The aim is to find, among 12 crystals of space group R-3m, a crystal with a bulk modulus of 161.84 GPa, to within 6.00 GPa. Each candidate is calculated in turn with PBEsol in VASP. Known mean nearest-neighbour distances from earlier calculations, one per candidate:

| candidate | mean nearest-neighbour distance (Å) |
|---|---|
| Mg3Zn2O5 | 2.1114 |
| TlSbTe2 | 3.1332 |
| Tl2BrCl | 3.1966 |
| Hf2Al3Ir | 2.7153 |
| ZnPbSe2 | 2.7681 |
| YPt3B | 2.3016 |
| Zr3Ge3N8 | 2.0418 |
| Mg5Zn2O7 | 2.1060 |
| LuY2B6 | 2.1247 |
| Cu3AgO2 | 1.8867 |
| Mg2TeSe | 2.8107 |
| TlBiS2 | 2.9043 |

Earlier results for crystals of space group R-3m show that those with a larger mean nearest-neighbour distance mostly have a lower bulk modulus. I use this to guide the choice.

The search begins with Tl2BrCl, with a bulk modulus of 22.16 GPa.

Since the value falls short, I move to a smaller mean nearest-neighbour distance and choose YPt3B (2.3016 Å). The result is 193.12 GPa.

That is too high, so I turn to a crystal with a larger mean nearest-neighbour distance: Hf2Al3Ir, at 2.7153 Å. It gives 163.77 GPa.

This is the crystal I was looking for, so the search ends here.